In this exercise we look among 12 sheets that contain oxygen for one with a net spin moment per atom of 0.25 μB, within 0.03 μB. The net spin moment per atom is calculated for one candidate at a time with rev-vdW-DF2 in VASP 6.6.1.

The table below lists the mean nearest-neighbour distance of every candidate, taken from earlier calculations.

| candidate | form | mean nearest-neighbour distance (Å) |
|---|---|---|
| CoI2O8 | single layer | 1.827 |
| CrAlCl2O2 | single layer | 2.063 |
| CrClO | 2 layers | 2.091 |
| CrBrO | single layer | 2.140 |
| FeClO | single layer | 2.049 |
| VClO | single layer | 2.083 |
| NiPO3 | 2 layers | 1.674 |
| V2NiO6 | single layer | 1.731 |
| NiSnCl2O2 | single layer | 2.184 |
| Cr3InCl4O4 | 2 layers | 2.120 |
| NiSO | turned 180°, O over S | 1.891 |
| Cr3AlCl4O4 | single layer | 2.073 |

The choice of candidates is guided by earlier results for sheets that contain oxygen, in which a larger mean nearest-neighbour distance mostly comes with a larger net spin moment per atom. Our first choice is CrClO. Its net spin moment per atom is 1.00 μB. Because the value is above the target, we look for a smaller mean nearest-neighbour distance and take V2NiO6 (1.731 Å). Its result is 0.22 μB. This matches the target of 0.25 μB, so the search stops after two runs.